For Si5Sn (P3m1), the density is to reach 3.247 g/cm³, within 0.005 g/cm³. The biaxial strain in the (0001) plane needed for this is found with LDA calculations in GPAW. The calculations cover only the settings -1, -0.5, 0, +0.5 and +1 %.

Starting at 0 %, the value is 3.297 g/cm³.

The result so far is too high. Since stretching a crystal usually lowers its density, the next setting is +0.5 %. It gives 3.272 g/cm³.

A straight line through the last two runs reaches the target at about +1.00 %. The nearest setting available is +1 %. It gives 3.247 g/cm³.

That is within the tolerance, so no further run is needed.